Determination of the biaxial strain in the (001) plane at which ZrTa3C4 (C2/m) attains a specified volume per atom

For ZrTa3C4 (C2/m), the biaxial strain in the (001) plane is to be found at which the volume per atom equals 11.74 Å³ within 0.01 Å³. Runs are made with r2SCAN in VASP. The available settings are restricted to -0.5, 0, +0.5 and +1 %.

A first calculation is made at 0 %, with the result 11.56 Å³. Because stretching a crystal usually gives it more volume, a value that is too low indicates on which side the search should continue. Accordingly, +0.5 % is tried next, and 11.64 Å³ is obtained. From a straight line through the two latest points, the target is expected at about +1.12 %. A run at +1 %, the nearest possible setting, gives 11.73 Å³. Agreement with the target within the tolerance is reached, and the search is closed, three runs having been made.